# Pressure as a means to set the volume per atom of KTaS3 (R3m)

This search seeks the pressure at which the volume per atom of KTaS3 (R3m) equals 20.6 Å³ within 0.1 Å³, computed with PBEsol in Quantum ESPRESSO 7.5. The accessible settings are restricted to 0, 2, 4, 6 and 8 GPa.

At 0 GPa, the result is 22.5 Å³. The current value is too high, and pressure lowers the volume per atom. The search therefore moves to 2 GPa, with 21.9 Å³. A straight line through the last two runs reaches the target at about 6.3 GPa. The nearest available setting, 6 GPa, gives 21.0 Å³. A linear estimate from the last two runs points to about 7.8 GPa. We run the nearest setting, 8 GPa, and obtain 20.6 Å³. This satisfies the tolerance, and the search is complete after four runs.